The question is at which strain along [11-20] under uniaxial stress the uniaxial stress of ZnSnO3 (R3c) reaches −4.2 GPa, within 0.4 GPa. Calculations with MACE-MPA-0 in MACE 0.3.16 answer it. Only the settings -2, -1, +1 and +2 % are available for runs.

The first setting is −1 %. It yields −2.0 GPa. The current value is too high. It is known that more stretching needs more tensile stress. The next setting is chosen on that basis. The run uses −2 %. It gives −4.0 GPa. The condition is fulfilled. No further runs are needed.